Here's the question. At what biaxial strain in the (110) plane does the volume per atom of AlGa2P3 (I-4m2) reach 20.54 Å³, within 0.03 Å³? We answer it with PET-MAD-S 1.6 calculations in UPET. We can't pick any setting we like. We can run at -1, 0, +1 and +2 %, and only there.

We start at 0 %. That gives 20.33 Å³. The last value was too low. We know stretching a crystal usually gives it more volume. That tells us the side to search. +2 % is next, and it gives 20.76 Å³.

Draw a straight line through the last two runs. It hits the target at about +1.0 %. The nearest setting we can use is +1 %. There we get 20.56 Å³. That is within the tolerance. We stop here.